Determination of the biaxial strain in the (100) plane that gives NiPtSiGe (Pmn2_1) a specified volume per atom

For NiPtSiGe (Pmn2_1), the biaxial strain in the (100) plane is sought at which the volume per atom equals 14.704 Å³ within a tolerance of 0.020 Å³. The volume per atom is calculated with PBE using VASP. Calculations are available only at 0, +0.8, +1.6 and +2.4 %.

Starting at 0 %, the calculation gives 14.668 Å³. Because stretching a crystal usually gives it more volume, a value that is too low points to +1.6 % as the next setting. This run gives 14.862 Å³. The results at 0 % and +1.6 % lie on either side of the target. A run at +0.8 %, which falls between them, gives 14.766 Å³. Between the neighbouring settings 0 % and +0.8 % the result passes through 14.704 Å³, but neither setting gives a value within the tolerance. The closest result, 14.668 Å³, belongs to 0 %. A linear estimate places the target at about +0.29 %.